This entry searches 14 crystals of space group Cm for a minimum direct gap of 3.6 eV, allowing a deviation of 0.1 eV. Each candidate is calculated separately with r2SCAN in VASP 6.6.1. Previous calculations have established the volume per atom of all candidates. The values are collected in the table that follows.

```
candidate,volume per atom (Å³)
Y3Sc2InN6,13.29
In8AsP7,26.06
Al2GaIn5N8,13.64
Nb2O5,12.83
SnPb2Te2Se,32.63
Tl3AsSe2S,29.38
SiGe2Sn,24.78
Cd5HgTe3Se3,32.13
Mg2GeSnO4,12.89
MgZrO3,12.06
LaLu3Y2O9,13.81
K3TaNb2O9,13.10
Al5As4P,22.36
LaNb2AlO8,14.47
```

Earlier results for crystals of space group Cm show that those with a larger volume per atom mostly have a smaller minimum direct gap. This guides the choice of candidates. The search begins with Al2GaIn5N8. Its minimum direct gap is calculated to be 0.9 eV. As the result falls short of the target, the next candidate should have a smaller volume per atom. MgZrO3, with 12.06 Å³, gives 3.6 eV. This value agrees with the target of 3.6 eV within the tolerance, so this crystal is the one sought.